I tried to determine the biaxial strain in the (0001) plane at which MgZnTe2 (P3m1) reaches a band gap of 1.423 eV, allowing a deviation of 0.006 eV. All runs were done with PBEsol in VASP 6.6.1. The settings available to me were -2.4, -1.2, 0, +1.2 and +2.4 %, and no others.

The first calculation was at +2.4 %, and the result was 1.191 eV. I began with the extreme setting, but the value it gave was too low. All remaining settings lay on one side of it. With 0 % I obtained 1.364 eV.

I drew a straight line through my last two results, which crosses the target near -0.8 %. The nearest setting available was -1.2 %, giving 1.404 eV. To go further in the same direction, I ran -2.4 % next and obtained 1.420 eV. Since this lies within the tolerance, I took it as the final result and stopped.